Target: a density of 5.888 g/cm³ ± 0.007 g/cm³ for Sb2Se3 (Pnma). Parameter varied: biaxial strain in the (100) plane. Method: PBE+D3(BJ), CP2K. The protocol allows calculations at 0, +0.75, +1.5 and +2.25 % and at no intermediate or further settings.

The first run is made at 0 % and gives 5.936 g/cm³. The current result is too high. It is known that stretching a crystal usually lowers its density, so the search moves to +1.5 %, where the value is 5.843 g/cm³. The last two runs, joined by a straight line, place the target at about +0.77 %. At +0.75 %, the nearest setting available, the result is 5.891 g/cm³. That lies within the tolerance, and no further runs are needed.